Finding the biaxial strain in the (001) plane that sets the density of HfO2 (rutile)

We seek the biaxial strain in the (001) plane that brings the density of HfO2 (rutile) to 8.98 g/cm³. The tolerance is 0.04 g/cm³. Calculations use PBE in VASP. Calculations are available only at -3, -1.5, 0, +1.5 and +3 %.

At 0 %, the result is 9.18 g/cm³.

The current result is too high. It is known that stretching a crystal usually lowers its density. The search therefore moves to +1.5 %, which gives 8.99 g/cm³.

This value is close enough to 8.98 g/cm³. The search is complete after two runs.